This report tracks a search among 11 crystals that contain cadmium for an elastic constant C33 of 84.19 GPa within 6.00 GPa, using SevenNet-0 in SevenNet 0.13.0, one candidate per run.

Known formation energy of the candidates, from earlier calculations:

| candidate | structure | formation energy (eV/atom) |
|---|---|---|
| Li6Tl5Cd | P3m1 | -0.21 |
| Zn3CdHgS5 | R3m | -0.61 |
| Cd2SnSe3 | P-3m1 | -0.48 |
| MgZn2CdS4 | P3m1 | -0.90 |
| Zn2In2CdO6 | R3m | -1.40 |
| Hf5Cd | P-62m | 0.02 |
| ZnCd4Te4Se | R3m | -0.50 |
| CdHgTeS | R3m | -0.34 |
| Cd2SiGeO6 | R3 | -1.73 |
| Zn2Al2CdO6 | R3m | -1.99 |
| CdHgS2 | P3m1 | -0.38 |

Among crystals that contain cadmium, a higher formation energy has mostly gone with a lower elastic constant C33 in earlier results, and the choice follows this.

The first candidate is MgZn2CdS4, with an elastic constant C33 of 101.60 GPa. Since the value is too high, we pick Zn3CdHgS5, whose formation energy is higher at -0.61 eV/atom. The result is 112.18 GPa. Zn3CdHgS5 breaks the rule of thumb, moving the result away from the target. So formation energy is not all that counts, and the search goes on. Since the value is too high, we pick CdHgS2, whose formation energy is higher at -0.38 eV/atom. The result is 78.41 GPa. With the target, 84.19 GPa, met, this is the crystal sought. The search ends after three runs.